How the pressure sets the lattice parameter a of Sr2TiSnO6 (P4/mmm)

Our aim is a lattice parameter a of 5.570 Å for Sr2TiSnO6 (P4/mmm), within 0.007 Å, by choosing the pressure. We find the right setting through PET-MAD-S 1.6 calculations done with UPET. Keep in mind that runs are possible at 0, 2, 4 and 8 GPa and at no other settings.

We begin at 4 GPa, which gives 5.587 Å. We know that pressure usually shortens the lattice parameters. With the current value too high, this points to 8 GPa as the next setting, and the run there gives 5.550 Å. At this point the search stops. The results for 4 GPa and 8 GPa, two adjacent settings, enclose the target of 5.570 Å, but neither is within the tolerance, and no setting lies between them. Of the two, 4 GPa comes closest with 5.587 Å. Interpolating linearly, one would expect the target near 5.8 GPa.